**A target elastic constant C11 among crystals of space group R-3m**

Which of 16 crystals of space group R-3m has an elastic constant C11 of 290 GPa, within 9 GPa? The elastic constant C11 is calculated for one candidate at a time with PET-MAD-S 1.6 in UPET.

Earlier calculations give the volume per atom of each candidate, as listed below.

```
candidate   volume per atom (Å³)
LiAg4Sb2                  20.365
NaAsF4                    12.603
TiVGe2                    16.208
Cd2AsI                    26.925
SiGe                      21.392
MgSn2As2                  24.197
MgSn2Sb2                  28.502
Ti2SiC                    13.041
Sr3Bi2O8                  16.966
Hg2AsI                    27.730
ZnPb3S4                   23.774
Li4InCuSn2                17.326
V2SiC                     11.365
Nb4WSi5                   16.586
Pb2IN                     26.215
SrMgCl4                   24.780
```

The choice is guided by earlier results for crystals of space group R-3m. In these, the crystals with a larger volume per atom mostly have a lower elastic constant C11. We start with MgSn2As2, which gives 91 GPa. The result is below the target. The next choice is a crystal with a smaller volume per atom: V2SiC, at 11.365 Å³. It gives 290 GPa. The result lies within the tolerance around the target, which makes this crystal the answer to the search.